**Finding the right band gap among crystals that contain iodine**

We looked among 9 crystals that contain iodine for one whose band gap came to 1.27 eV, within 0.08 eV, calculating one candidate after another with LDA in ABINIT. The atomic positions and cells came from an earlier relaxation with r2SCAN+D3(BJ). The table gives the mean atomic mass of each candidate, known in advance.

| candidate | mean atomic mass (u) |
|---|---|
| HgI (rock salt) | 164 |
| TeI2 (rutile) | 127 |
| SeI2 (rutile) | 111 |
| PbI2 (P6_3mc) | 154 |
| HgI (zinc blende) | 164 |
| PI3 (P6_3) | 103 |
| HgI (CsCl type) | 164 |
| SI2 (rutile) | 95 |
| HgI (wurtzite) | 164 |

Previous calculations on crystals that contain iodine had shown a tendency for the band gap to be smaller when the mean atomic mass was higher. That tendency guided which candidate came next.

The first candidate was TeI2, with a band gap of 0.65 eV.

That was too low, so the next candidate had a lower mean atomic mass: PI3, with 103 u. It gave 1.88 eV.

According to a linear estimate, the target corresponded to a mean atomic mass of about 115 u. The best match left was SeI2, at 111 u, giving 0.76 eV.

Here the trail went cold. The wanted crystal, going by the results and the rule that had shaped the search, needed a mean atomic mass between 103 u and 111 u. Every candidate still waiting to be tried fell outside those bounds. Of all the crystals computed, SeI2's value of 0.76 eV had been the closest.